Using PET-OMAD-S in UPET, we search for the biaxial strain in the (001) plane that brings the density of YAl8Cu4 (I4/mmm) to 4.62 g/cm³, accepting any result within 0.01 g/cm³. The available settings are -1.5, 0, +1.5 and +3 %, and any answer must come from this list.

At 0 %, the starting point, the result is 4.79 g/cm³.

Our current value was too high. Physics helps here: stretching a crystal usually lowers its density. That fixes the side of the next setting, +3 %, and the run there gave 4.61 g/cm³.

This result is inside the tolerance, so the search is complete.